## Choosing the biaxial strain in the (010) plane that gives W2MoN3 (Amm2) a wanted volume per atom

For W2MoN3 (Amm2), where does the volume per atom hit 9.86 Å³, to within 0.03 Å³, as we vary the biaxial strain in the (010) plane? We find out with MACE-MPA-0 in MACE 0.3.16. Now, runs can be done at -3, -1.5, 0, +1.5 and +3 %, but not at any other setting.

Beginning at +3 %, the result is 10.23 Å³. The value so far is too high, and since stretching a crystal usually gives it more volume, the next setting to try is 0 %, which gives 9.85 Å³. This lands close enough to 9.86 Å³, so we are done after two runs. Interpolated between the runs, the setting for exactly 9.86 Å³ would be about +0.08 %.